**Picking a crystal by its band gap from crystals that contain germanium**

Here we have 16 crystals that contain germanium, and we look for one with a band gap of 5.52 eV, within 0.20 eV. The band gap is calculated for one candidate at a time with PBE0 in VASP. Keep in mind that the structures were first relaxed with PBEsol, and only then were the values calculated with another method.

For every candidate, the mean atomic mass is known in advance:

| candidate | mean atomic mass (u) |
|---|---|
| LiTaGeO5 (C2/c) | 42.6 |
| GeSn3Te4 (R3m) | 117.4 |
| GeO2 (C2/c) | 34.9 |
| RbGeI2Br (Cm) | 98.4 |
| Si5Ge (C2/m) | 35.5 |
| Si3GeO8 (Pmmm) | 23.7 |
| Mg2TiGeO6 (R3) | 26.5 |
| ZrGeO4 (I-4m2) | 38.0 |
| GeO2 (I4_1/amd) | 34.9 |
| GePb4Te4Se (R3m) | 149.1 |
| HfGeO3 (cubic perovskite) | 59.8 |
| Ti2Ni2SiGe (P-4m2) | 52.3 |
| TiNiGe (half-Heusler) | 59.7 |
| HfTi2GeO8 (Pm) | 39.6 |
| Zr2NiPtGe2 (P-4m2) | 96.9 |
| ScNbGe2O8 (I-4m2) | 34.3 |

Here is a helpful pattern from earlier results: among crystals that contain germanium, the band gap mostly falls as the mean atomic mass rises. So we let the mean atomic mass guide our choice.

The first candidate is GePb4Te4Se, which gives 1.31 eV. Too low. So we look for a lower mean atomic mass and choose Zr2NiPtGe2, at 96.9 u. Its result is 1.45 eV. That is too low, so next we try a crystal with a lower mean atomic mass: Mg2TiGeO6, whose mean atomic mass is 26.5 u. It gives 5.78 eV. If we draw a straight line through the last two results, the target falls at a mean atomic mass of about 30.7 u. The closest remaining candidate is ScNbGe2O8 (34.3 u), which gives 5.59 eV. We have found our crystal, so the search is finished.